I search for the biaxial strain in the (010) plane at which the strain normal to the plane of NbMo3S8 (Pmm2) comes to −0.8 %, accepting a deviation of 0.1 %. Each run is an r2SCAN+D3(BJ) calculation in VASP. I can only carry out calculations at -2.4, -1.2, +1.2 and +2.4 % and at no other setting.

At −2.4 % I obtain 0.9 %.

The result is too high. I know that a crystal that is stretched in a plane usually gets thinner across it, so the next setting is +1.2 %. It gives −0.4 %.

I draw a straight line through the last two results. It meets the target near +2.3 %, so I run at +2.4 %, the closest setting, and get −0.8 %.

This satisfies the tolerance, so no further run is needed.